### Finding a set c-axis product of resistivity and mean free path among crystals of two elements

Search over 11 crystals of two elements for a c-axis product of resistivity and mean free path of 11.271 ×10⁻¹⁶ Ω m², within 0.400 ×10⁻¹⁶ Ω m². Method: PBEsol. Program: VASP. One candidate per run.

Known volume per atom, taken from earlier calculations, per candidate:

```
candidate       volume per atom (Å³)
In2Ir (P4/mmm)                  20.0
YSi2 (P6/mmm)                   18.6
Co5Os (R32)                     10.8
CuRu3 (P-6m2)                   13.1
Cu3Pd (I4/mmm)                  12.2
TaW3 (P4/mmm)                   16.1
In2Ag (I4/mcm)                  21.8
SrIn4 (I4/mmm)                  28.5
Pd3Pt (P-6m2)                   14.7
TaNb3 (P4/mmm)                  17.5
AlAg (R-3m)                     16.2
```

The choice follows a trend seen in earlier results for crystals of two elements. There, a larger volume per atom mostly means a larger c-axis product of resistivity and mean free path.

TaNb3 is calculated first. It gives 4.139 ×10⁻¹⁶ Ω m².

Too low. Next is a crystal with a larger volume per atom, In2Ir at 20.0 Å³. Result: 14.796 ×10⁻¹⁶ Ω m².

Linear estimate: a volume per atom of about 19.2 Å³. Nearest remaining candidate: YSi2, with 18.6 Å³. Result: 11.044 ×10⁻¹⁶ Ω m².

This is the one that was looked for, with the target of 11.271 ×10⁻¹⁶ Ω m² met.